There are 9 crystals that contain zinc to choose from. We want one whose bulk modulus is 88.69 GPa, to within 3.00 GPa. The bulk modulus is calculated for each candidate in turn, with SevenNet at the SevenNet-l3i5 level.

For each candidate, the formation energy is known from earlier calculations. The table lists these values.

```
candidate	structure	formation energy (eV/atom)
Ca3ZnF8	Cmmm	-3.53
Zn3TeSe2	Imm2	-0.63
LiZnCu2	P4/mmm	-0.12
MgZn7Cd2Te10	Pm	-0.51
Mg3ZnF8	Immm	-3.27
ZnHgSe2	P3m1	-0.42
ZnCuTe2	Pmc2_1	-0.21
Mg3ZnO4	R-3m	-2.35
Zn2CuO3	Imm2	-1.03
```

The choice is guided by earlier results for crystals that contain zinc. They show that a higher formation energy mostly comes with a lower bulk modulus.

For Zn2CuO3, the first candidate, we get 123.63 GPa. Too high. We move to a higher formation energy and try LiZnCu2 (-0.12 eV/atom). The result is 86.21 GPa. This crystal meets the target of 88.69 GPa within the tolerance. We stop here, after two runs.